Using PBE in VASP 6.6.1, I searched for the biaxial strain in the (001) plane that gives Ni7Au (P4/mmm) a mean nearest-neighbour distance of 2.484 Å, within 0.003 Å. My calculations cover -4.5, -3, -1.5 and 0 % and nothing else.

My first run is at -4.5 % and yields 2.420 Å. The value so far is too low. Since stretching a crystal usually moves its atoms apart, I moved to -1.5 %, which gave 2.478 Å. The last step went the right way but not far enough, so I go on to 0 %. It gives 2.494 Å. The search ends without a match. The target, 2.484 Å, falls between the results for the neighbouring settings -1.5 % and 0 %, and neither result is within the tolerance. My best run is -1.5 %, with 2.478 Å. A linear estimate between the two gives about -0.9 %.

For reference, here are all of these runs in the order in which I carried them out.

```
strain (%),mean nearest-neighbour distance (Å)
-4.5,2.420
-1.5,2.478
0,2.494
```